This search looks among 10 crystals of three elements for one whose minimum direct gap is 3.325 eV within 0.100 eV, calculating candidates one by one with HSE06@PBE in GPAW 26.7.0. The calculations start from structures that had already been relaxed with rev-vdW-DF2.

The table below gives the known mean atomic mass of each candidate.

| candidate | structure | mean atomic mass (u) |
|---|---|---|
| WTeSe | P3m1 | 130 |
| Ga2PBr | P-6m2 | 63 |
| Mg3H4O5 | P-3m1 | 13 |
| NaPO3 | R3m | 20 |
| BaGeF4 | P4/nmm | 48 |
| CaPb2I6 | P3m1 | 135 |
| W3MoSe8 | P-6m2 | 107 |
| ZnSn2O3 | P4mm | 58 |
| AgPO3 | R3m | 37 |
| BSbN2 | Amm2 | 40 |

Previous results for crystals of three elements suggest that their minimum direct gap mostly falls as the mean atomic mass rises, being smaller where the mean atomic mass is higher. This relation guided which candidates were tried.

We begin with BSbN2, which gives 2.560 eV. This is too low, so a crystal with a lower mean atomic mass comes next: Mg3H4O5, whose mean atomic mass is 13 u. It gives 5.671 eV. A linear estimate from the last two results places the target near a mean atomic mass of 33 u, so we take AgPO3, the closest remaining candidate at 37 u, which yields 3.447 eV. The guiding rule, applied to the results gathered so far, narrows the mean atomic mass of the wanted crystal to the range from 37 u to 40 u. None of the candidates left to try falls within it, so the screening stops short of its aim, the nearest value being the 3.447 eV found for AgPO3.